Target: a lattice parameter c of 6.870 Å for Al5CoCu3 (P2/m), within 0.006 Å. The setting varied is pressure, and each run uses SevenNet-0 in SevenNet 0.13.0. No settings other than 0, 2, 4 and 6 GPa are available for calculation.

The search starts at 0 GPa, which gives 6.959 Å. Because pressure usually shortens the lattice parameters, a value that is too high points towards 2 GPa. That setting yields 6.918 Å. By a linear estimate the target lies at about 4.3 GPa. The nearest setting is 4 GPa, and it returns 6.885 Å. The last step helped but did not reach the target. The next run, at 6 GPa, gives 6.854 Å. The search ends without a match. The target of 6.870 Å falls between the results for neighbouring settings 4 GPa and 6 GPa, yet both miss the tolerance. 4 GPa comes closest, with 6.885 Å, and linear interpolation puts the target near 5.0 GPa.